### Biaxial strain in the (100) plane as a handle on the density of Cu3AuSn4 (C2/m)

Which biaxial strain in the (100) plane gives Cu3AuSn4 (C2/m) a density of 9.43 g/cm³, within 0.01 g/cm³? Calculations with PBEsol in VASP will tell us. The runs available to us cover -2.4, -1.6, -0.8 and 0 %, and nothing in between.

Our first run is at 0 %, and it returns 9.24 g/cm³. With the value too low, and given that stretching a crystal usually lowers its density, the next setting to try is -0.8 %. It gives 9.34 g/cm³.

If the change were linear, the target would be at about -1.52 %. Nearest to that is -1.6 %, and the run there gives 9.43 g/cm³. So we are within the tolerance of the target and can stop here.